The question is at which share of S replaced by As the maximum gap near the Fermi level of WS2 (sheet) reaches 1.79 eV, within 0.01 eV. I answered it with PBE calculations in CP2K. The settings available to me are 0, 4.17, 7.14 and 12.5 %, and nothing in between.

Starting at 12.5 %, I got 1.61 eV. Since the first run already used a setting at the end of the range, there was nowhere to go but back. Its value had been too low. I moved to 4.17 %. That run gives 1.79 eV. That is close enough to the target of 1.79 eV, and I stopped there.